Screening of crystals of the WC type for a target density of states near the Fermi level

Which of 9 crystals of the WC type has a density of states near the Fermi level of 0.80 states/eV per atom, to within 0.03 states/eV per atom, is determined by calculating one candidate after another with LDA in SIESTA. Prior to these calculations, all structures had been relaxed with PBEsol.

Known values of the mean atomic mass are collected for every candidate in the table below.

| candidate | mean atomic mass (u) |
|---|---|
| CoAg | 83 |
| AlCo | 43 |
| TiCu | 56 |
| WN | 99 |
| FeNi | 57 |
| AgPt | 151 |
| AgMo | 102 |
| MoN | 55 |
| TaP | 106 |

The choice of the next candidate was guided by earlier results for crystals of the WC type, according to which the density of states near the Fermi level mostly falls as the mean atomic mass rises.

The search is started with MoN, which gives 0.53 states/eV per atom. Since the value is too low, the search moves to a lower mean atomic mass. For AlCo, with 43 u, 0.79 states/eV per atom is obtained. This is within the tolerance of the target, 0.80 states/eV per atom, and this crystal is therefore identified as the one sought. The search ended after two runs.